This search looks for the strain along [001] under uniaxial stress that brings the density of BaO2 (I4/mmm) to 5.523 g/cm³ within 0.005 g/cm³, using UPET 0.3.1 with PET-OMat-S. The set of settings that can be run is fixed to -3, -2, -1 and 0 %.

We start at 0 % and get 5.429 g/cm³. Running -1 % next gives 5.460 g/cm³. This setting was chosen because the value was too low and stretching a crystal usually lowers its density. The last two results, joined by a straight line, point to about -3.0 %. Running at the nearest available setting, -3 %, gives 5.525 g/cm³. The result falls within the tolerance, which completes the search.